### Finding the biaxial strain in the (001) plane that gives SiGeO4 (C2) a target band gap

The task is to find the biaxial strain in the (001) plane at which SiGeO4 (C2) has a band gap of 5.926 eV, to within 0.010 eV. The calculations use HSE06@PBE in GPAW 26.7.0. Keep in mind that the structures were not relaxed with the same method: the relaxation was done with PBEsol. Our choice is restricted to -0.75, 0, +0.75 and +1.5 %, because these are the only settings at which a run can be done.

Our first calculation is at 0 %. It gives 5.873 eV.

The value is below the target, but one run does not show the direction. So we try -0.75 %, which gives 5.919 eV. With this, we are within the tolerance of the target, and no further runs are needed.